Setting the mean nearest-neighbour distance of Al7GaSb4As4 (Cm) through the biaxial strain in the (100) plane

At which biaxial strain in the (100) plane does the mean nearest-neighbour distance of Al7GaSb4As4 (Cm) reach 2.495 Å, within 0.003 Å? PBEsol calculations in VASP answer this. Calculations are available only at the following settings: -1.5, 0, +1.5 and +3 %.

The run at +1.5 % comes first and gives 2.536 Å.
The result is too high, and because stretching a crystal usually moves its atoms apart, the next setting is −1.5 %. It yields 2.495 Å.
This is within the tolerance, which ends the search after two runs.